# CaMg2BiP (P3m1): band gap against biaxial strain in the (11-20) plane

Problem: find the biaxial strain in the (11-20) plane for which the band gap of CaMg2BiP (P3m1) equals 0.72 eV within a tolerance of 0.03 eV. Calculations use G0W0@LDA in ABINIT 10.8.3. Structural relaxation was carried out separately, with PBEsol, prior to these calculations. Consider only 0, +1.2, +2.4 and +3.6 %, since runs at any other setting are not possible here.

We begin at 0 % and obtain 1.05 eV. The first value is too high, and it was obtained at an end of the range. Only one direction is left. Setting +2.4 % gives 0.71 eV. This lies within the tolerance, and the search ends.